Calculations with rev-vdW-DF2 in VASP 6.6.1 are carried out at several settings of biaxial strain in the (001) plane in order to determine where the band gap of CdMoTeO6 (P-42_1m) reaches 2.97 eV, within 0.01 eV. Runs can be carried out at -4.5, -3, -1.5 and 0 % only.

An initial calculation at -4.5 % yields 2.88 eV.

At the extreme setting used first, the computed value is too low. The remaining settings lie on a single side, and -3 % is taken next. It gives 2.95 eV.

Since the previous step moved toward the target without reaching it, the setting is advanced to 0 %, where the result is 2.99 eV.

The straight line through the two latest results crosses the target at about -1.5 %. Accordingly, the next run is made at -1.5 %, the closest available setting. It gives 2.97 eV.

This result is within the tolerance, and the search ends after four runs.